Using PBEsol in VASP, we determine at which share of Y replaced by Sc the lattice parameter c of YB2 (P6/mmm) comes to 3.67 Å, within 0.02 Å. Keep in mind that runs exist only for 0, 25, 50, 75 and 100 %, so the answer must be one of these settings.

A first calculation at 75 % yields 3.58 Å. The value is below the target. One run alone does not show the direction, so we try 100 % next and obtain 3.49 Å. Drawing a straight line through the last two points gives about 50 % for the target. The nearest setting we can use is 50 %. It gives 3.67 Å. That result is close enough to the target of 3.67 Å, and no further runs are needed.

The table below lists every run described above, in the order in which it was carried out.

```
share replaced (%)	c (Å)
75	3.58
100	3.49
50	3.67
```